Calculations with PBE in VASP 6.6.1 are used to find the biaxial strain in the (001) plane at which VW (Cmmm) has a volume per atom of 14.640 Å³, within 0.030 Å³. Calculations can be carried out at -4.5, -3, -1.5 and 0 % and at no other settings.

The first run, at -4.5 %, gives 14.228 Å³. Because stretching a crystal usually gives it more volume, and the value so far is too low, the search was moved to -1.5 %. A value of 14.642 Å³ was found. This lies within the tolerance of the target, and the search is stopped here. Interpolation between the runs places exactly 14.640 Å³ at about -1.51 %.